A crystal with a density of states near the Fermi level of 0.670 states/eV per atom, within a tolerance of 0.020 states/eV per atom, is sought among 10 crystals that contain antimony. Calculations are performed one crystal at a time, with LDA in GPAW. These calculations start from structures relaxed with a different method, r2SCAN.

The mean atomic mass of each candidate is already known and is listed below.

\begin{tabular}{lrr}
\hline
candidate & structure & mean atomic mass (u) \\
\hline
Ni6Sn2BiSb & Pmm2 & 92 \\
AlB3Sb2N2 & P3m1 & 41 \\
CaZn2Sb2 & P-3m1 & 83 \\
InSb & rock salt & 118 \\
Ba4BiSb & I4mm & 147 \\
Bi2SbTe2S & P-3m1 & 138 \\
BiSbSe3 & Immm & 114 \\
Ga3InSb2As2 & P3m1 & 90 \\
GaBSbAs & Pmm2 & 69 \\
AlIn3Sb3P & P3m1 & 96 \\
\hline
\end{tabular}

In earlier results for crystals that contain antimony, the mean atomic mass and the density of states near the Fermi level mostly rise together: a higher mean atomic mass goes with a higher density of states near the Fermi level. This trend is used in selecting the next candidate.

1. BiSbSe3 was calculated first and yielded 0.500 states/eV per atom.
2. Being below the target, the result points to a higher mean atomic mass. For Bi2SbTe2S (mean atomic mass 138 u), the calculation gave 0.585 states/eV per atom.
3. To bring the value up, the next pick had a higher mean atomic mass. It was Ba4BiSb, whose mean atomic mass was 147 u, and the result was 0.674 states/eV per atom.

This is within the tolerance of the target, so this crystal is the one sought, and the search was ended after three runs.